The question is at which biaxial strain in the (0001) plane the density of WS2 (P6_3/mmc) reaches 7.83 g/cm³, within 0.02 g/cm³. I answered it with MACE-MPA-0+D3(BJ) calculations in MACE. The available settings for runs are -2.4, -1.2, 0, +1.2 and +2.4 %, and no others.

Starting at 0 % gives 7.65 g/cm³. The value so far is too low. Since stretching a crystal usually lowers its density, the next run was -1.2 %, which gave 7.78 g/cm³. Still short of the target in the right direction. A run at -2.4 %, further on, gives 7.90 g/cm³. No setting reaches the target of 7.83 g/cm³ within the tolerance. The target lies between the results for -2.4 % and -1.2 %, which are neighbouring settings, but neither result is close enough. The closest is -1.2 %, at 7.78 g/cm³. A straight line between the two results reaches 7.83 g/cm³ at about -1.7 %.